**A search of crystals that contain selenium by formation energy**

There are 12 crystals that contain selenium to choose from. The target is a formation energy of -0.91 eV/atom, with a tolerance of 0.03 eV/atom. The candidates are calculated one after another with LDA in Quantum ESPRESSO 7.5. The mean atomic mass does not need to be calculated. The table lists it for every candidate.

\begin{tabular}{lr}
\hline
candidate & mean atomic mass (u) \\
\hline
Pb2TeSe (R-3m) & 155 \\
Pb2SeS (C2/m) & 131 \\
CaZnSeS (P3m1) & 54 \\
Sc2SeS2 (I-4m2) & 47 \\
Al4Se3S (P3m1) & 47 \\
In4Se3 (Pnnm) & 99 \\
Zn3CdSe3S (R3m) & 72 \\
ZnCdHgSe3 (P3m1) & 103 \\
CdHgSeS (P3m1) & 106 \\
Zn6Te2SeS3 (P3m1) & 69 \\
Al4Cd2Se5S3 (Cm) & 59 \\
TeSe5 (C2) & 87 \\
\hline
\end{tabular}

We use a trend to guide the search. For crystals that contain selenium, earlier results link a higher mean atomic mass to a higher formation energy in most cases.

The first candidate is Pb2TeSe. Its formation energy comes out as -0.44 eV/atom.

This is too high. The next choice is Pb2SeS, which has a lower mean atomic mass of 131 u. Its result is -0.57 eV/atom.

I drew a straight line through the last two results. It meets the target at a mean atomic mass of roughly 68 u. Zn6Te2SeS3 is nearest to this, with 69 u, and gives -0.61 eV/atom.

The value lies above the target. A crystal with a lower mean atomic mass is therefore next. This is Sc2SeS2, at 47 u. The result is -1.71 eV/atom.

A linear estimate from the last two results gives a mean atomic mass of about 63 u. The closest remaining candidate is Al4Cd2Se5S3, at 59 u. Its result is -0.89 eV/atom.

The target of -0.91 eV/atom is met within the tolerance. The search over crystals took five runs.